Finding the right thickness of a film with (001) faces for the electron affinity of SiGeN2O (P2_1)

The aim was an electron affinity of 4.010 eV for SiGeN2O (P2_1), within 0.008 eV, by adjusting the thickness of a film with (001) faces. All runs were LDA calculations in CP2K. The crystal structures themselves come from an earlier relaxation with PBEsol. I should mention that I'm limited to 4.8, 9.6, 14.4 and 19.2 Å, and runs at any other setting aren't possible.

A first calculation at 4.8 Å came out at 4.329 eV. The first run used a setting at one end of the range, and its result was too high. That leaves only the settings on one side, so I tried 9.6 Å next, which gave 4.090 eV. The last step helped but fell short, so the next run went further, to 14.4 Å. The result was 4.026 eV. Since the value moved towards the target without reaching it, I carried on in the same direction to 19.2 Å, which gave 4.005 eV. That falls within the tolerance, so no further runs were needed.